**Finding a crystal with a set Young's modulus among crystals of space group P3m1**

The question for this entry: which of 10 crystals of space group P3m1 has a Young's modulus of 756 GPa, within 20 GPa? We calculate the Young's modulus with PBE in the unnamed code, one candidate at a time.

Earlier calculations give the volume per atom for each candidate, as listed below.

| candidate | volume per atom (Å³) |
|---|---|
| SiC7 | 6.87 |
| AlGa2Sb2As | 27.86 |
| AlIn2P3 | 24.48 |
| ScAlP2 | 23.52 |
| Mg3Cd3Se5S | 27.69 |
| AlIn2Sb2P | 30.89 |
| AlGa2As2P | 22.68 |
| AlRh | 14.51 |
| CsYWMoO8 | 22.62 |
| NbMo3C2N2 | 10.51 |

Earlier results tell us that for crystals of space group P3m1, the Young's modulus is mostly lower when the volume per atom is larger. That guides the choice here.

We begin with Mg3Cd3Se5S and obtain 42 GPa. That is too low, so next we take a crystal with a smaller volume per atom: SiC7, whose volume per atom is 6.87 Å³. It gives 751 GPa. That is close enough to 756 GPa, and this crystal is the one we were after.